To find which of 8 crystals that contain antimony has an effective electron mass of 0.39 mₑ within 0.01 mₑ, I calculated the candidates one by one using CP2K 2026.2 at the PBE level. The geometry of each crystal comes from a prior relaxation with PBEsol.

The band gap of each candidate is known from earlier calculations and is listed in the following table.

<table>
<tr><th>candidate</th><th>structure</th><th>band gap (eV)</th></tr>
<tr><td>Al6GaSb7</td><td>I-4m2</td><td>1.0</td></tr>
<tr><td>NaSbO3</td><td>R-3</td><td>2.9</td></tr>
<tr><td>B3Sb2As</td><td>Imm2</td><td>0.7</td></tr>
<tr><td>KSbO3</td><td>R-3</td><td>2.9</td></tr>
<tr><td>Al5In3Sb2As2P4</td><td>Cm</td><td>0.6</td></tr>
<tr><td>K2Li8NbSbO10</td><td>P1</td><td>3.7</td></tr>
<tr><td>Ca4SbAsO</td><td>I4mm</td><td>1.2</td></tr>
<tr><td>Al7InSb2As2P4</td><td>Cm</td><td>0.7</td></tr>
</table>

Among crystals that contain antimony, a larger band gap has mostly gone with a larger effective electron mass in earlier results. This guided the choice of candidates.

I began with Al6GaSb7, which gave 0.16 mₑ.

To bring the value up, I chose NaSbO3, whose band gap is larger at 2.9 eV. Its result was 0.39 mₑ.

This crystal is the one that was sought, and the search ended after two runs.